At what biaxial strain in the (0001) plane does the density of states near the Fermi level of ReSnSe2S2 (P3m1) come to 0.51 states/eV per atom, within 0.01 states/eV per atom? To answer this, we carried out LDA calculations with GPAW 26.7.0. All structures were taken from an earlier relaxation with r2SCAN+D3(BJ). Runs could be performed only at -3, -2, -1 and 0 %.

The first run, at -1 %, gives 0.48 states/eV per atom.

This lies below the target. To learn in which direction the value changes, a second run was made at -2 %, giving 0.51 states/eV per atom. The result falls within the tolerance, which completes the search after two runs.